At which thickness of a film with (111) faces does the surface energy of W (bcc) come to 3.91 J/m², within 0.01 J/m²? Calculations with PBEsol in GPAW are used to answer this. The available settings were limited to 4.6, 5.5, 6.4 and 7.3 Å.

Starting at 7.3 Å, the calculation gives 4.09 J/m².

With the first setting already at the limit of the range and its result too high, every remaining candidate lies on one side. Next in line is 5.5 Å, with a result of 3.91 J/m². That result lies close enough to 3.91 J/m², so no further run is needed.